Target volume per atom for SnS2 (Fd-3m): a scan over pressure

At which pressure does SnS2 (Fd-3m) have a volume per atom of 22.92 Å³, to within 0.09 Å³? We address this with r2SCAN calculations in VASP 6.6.1. Runs were possible only at the settings 0, 1, 2 and 3 GPa.

We begin at 0 GPa. The result is 23.65 Å³.
The value obtained so far is too high. Since pressure lowers the volume per atom, the search moves to 2 GPa. This run gives 22.71 Å³.
Since the target falls between the values at 0 GPa and 2 GPa, we run at 1 GPa. This gives 23.16 Å³.
Between 1 GPa and 2 GPa there is no further setting to try. The target of 22.92 Å³ falls between their results, yet neither is close enough. Of the two, 2 GPa comes closest with 22.71 Å³. A straight line through both results crosses the target at roughly 1.5 GPa.